# Which of the crystals of space group P-6m2 has the wanted Debye temperature

Here, 11 crystals of space group P-6m2 are candidates, and the task is to find one whose Debye temperature is 253.9 K, within 10.0 K. Debye temperature is calculated for each in turn with MACE-MPA-0 in MACE 0.3.16. From earlier calculations, the mean nearest-neighbour distance is known for every candidate:

| candidate | mean nearest-neighbour distance (Å) |
|---|---|
| RbPb2AsBr2 | 3.24 |
| In2CuGeO6 | 1.97 |
| ZrCrN2 | 2.14 |
| CsCa4AsO3 | 2.42 |
| Lu2GaInO6 | 2.07 |
| Lu2Se2S | 2.73 |
| In3Pd8Sb | 2.72 |
| HfCo6Si3Ge3 | 2.40 |
| InAgSn2 | 2.94 |
| ScZrAg6 | 2.96 |
| LaYAu2O4 | 2.12 |

The choice is guided by earlier results for crystals of space group P-6m2: those with a larger mean nearest-neighbour distance mostly have a lower Debye temperature.

First, ZrCrN2 is calculated, giving 540.9 K. Too high. Next comes ScZrAg6, whose mean nearest-neighbour distance is larger at 2.96 Å, and it gives 239.6 K. Drawing a straight line through the last two results points to a mean nearest-neighbour distance of about 2.92 Å. InAgSn2, with 2.94 Å, is nearest among those left and gives 118.0 K. Against the rule of thumb, InAgSn2 lies further from the target, which shows that mean nearest-neighbour distance alone does not decide. The search continues. CsCa4AsO3 follows, as its mean nearest-neighbour distance of 2.42 Å is smaller and the last result was too low. The result is 254.6 K. This is within the tolerance of the target, so this crystal is the one sought.